We search 10 sheets that contain molybdenum for an electron affinity of 6.30 eV, within 0.10 eV, and calculate the electron affinity for one candidate at a time with optB88-vdW in CP2K. Earlier calculations give the mean nearest-neighbour distance of each candidate, as listed below.

| candidate | form | mean nearest-neighbour distance (Å) |
|---|---|---|
| WMoO4 | single layer | 2.03 |
| MoO2 | single layer | 2.05 |
| WMoS4 | single layer | 2.42 |
| WMoSe4 | 2 layers | 2.56 |
| MoS2 | 2 layers | 2.43 |
| Mo2SeS3 | 2 layers | 2.45 |
| WMoTe4 | single layer | 2.79 |
| WMoBr4O4 | 2 layers | 2.06 |
| MoTe2 | single layer | 2.77 |
| MoO3 | 2 layers | 1.78 |

Among sheets that contain molybdenum, a larger mean nearest-neighbour distance mostly goes with a smaller electron affinity, according to earlier results. This guides which candidate I pick next.

The first candidate is WMoTe4, and its electron affinity is 3.90 eV. To raise the result, we look for a crystal with a smaller mean nearest-neighbour distance. WMoBr4O4, at 2.06 Å, gives 6.21 eV. The result falls within the tolerance, so this is the crystal the search is after.